# The minimum direct gap of crystals that contain silicon compared with a target value

We look for a crystal with a minimum direct gap of 6.008 eV, allowing 0.200 eV, among 12 crystals that contain silicon. One candidate at a time is calculated with PBE in ABINIT. The crystal structures were relaxed beforehand with PBEsol, a different method from the one used for the values here.

Before the search begins, the mean atomic mass is already available for every candidate, as shown below.

| candidate | structure | mean atomic mass (u) |
|---|---|---|
| ZrSiO4 | F-43m | 31 |
| SiGe3 | P3m1 | 61 |
| SiO2 | P3_221 | 20 |
| Si3Pb3N8 | Pm | 58 |
| HfSi2O6 | C222 | 37 |
| TiSiO4 | Cmmm | 23 |
| TiSi3O8 | Cmmm | 22 |
| ZnSiO3 | Pnma | 28 |
| Si3N4 | I-43d | 20 |
| Hf2SiGeO8 | I-4 | 49 |
| SiSn | P6_3/mmc | 73 |
| Si9Sn | I-4m2 | 37 |

Within crystals that contain silicon, the minimum direct gap has mostly been smaller where the mean atomic mass is higher, according to earlier results. This rule, limited to crystals that contain silicon, steers the choice of candidates.

1. The first candidate is TiSiO4, with a minimum direct gap of 1.154 eV.
2. The result falls short, and the next choice is SiO2, whose mean atomic mass of 20 u is lower. It yields 6.132 eV.

With this result the search is complete, and this is the crystal that was looked for.